# Search for a target density of states near the Fermi level among crystals of space group P4mm

Among 8 crystals of space group P4mm, a crystal is sought whose density of states near the Fermi level equals 1.4 states/eV per atom, within 0.1 states/eV per atom. Each candidate is calculated in turn with vdW-DF in SIESTA 5.4.2. The calculations start from structures previously relaxed with PBEsol.

Known values of the mean atomic mass for all candidates appear in the table below.

```
candidate,mean atomic mass (u)
FeCo2Ni3,58
Ta3Mo3N4,89
FeNi3Pd2,74
Ta3W3N4,115
Ta3V3N4,75
Mn2FeNi3,57
AlCoCuRu,63
Fe4Co2NiPd,63
```

Among crystals of space group P4mm, a higher mean atomic mass has mostly gone with a lower density of states near the Fermi level in earlier results. The choice of candidate follows this.

For the first candidate, FeCo2Ni3, the density of states near the Fermi level comes out as 1.1 states/eV per atom. Because the last result is too low, Mn2FeNi3 is chosen next for its lower mean atomic mass, 57 u. It yields 1.3 states/eV per atom. With this value inside the tolerance, the search is complete after two runs.